Which of 8 crystals of space group Cc has a density of 5.50 g/cm³, within 0.08 g/cm³? The density is calculated for one candidate at a time with PET-MAD-S 1.6 in UPET. The mean atomic mass of each candidate is already known:

| candidate | mean atomic mass (u) |
|---|---|
| InAuSn3 | 133.58 |
| Si2GeN4 | 26.40 |
| SrLa2P2Cl2 | 71.18 |
| GaAgSeS | 72.16 |
| Al3As2P | 43.63 |
| Si3Ge2SnN8 | 32.88 |
| BaHfGe2Cl | 99.31 |
| GaIn2As3 | 87.35 |

Earlier results for crystals of space group Cc show that those with a higher mean atomic mass mostly have a higher density, which guides the choice of candidates.

Calculation begins with Si2GeN4, whose density is 4.35 g/cm³. To raise the result, Al3As2P, with a higher mean atomic mass of 43.63 u, is calculated next: 3.28 g/cm³. Contrary to the rule of thumb, Al3As2P departs further from the target, showing that mean atomic mass does not decide alone. Since the value is too low, GaIn2As3 follows, with its higher mean atomic mass of 87.35 u. The result is 5.49 g/cm³. The search ends here, as this crystal fulfils the requirement.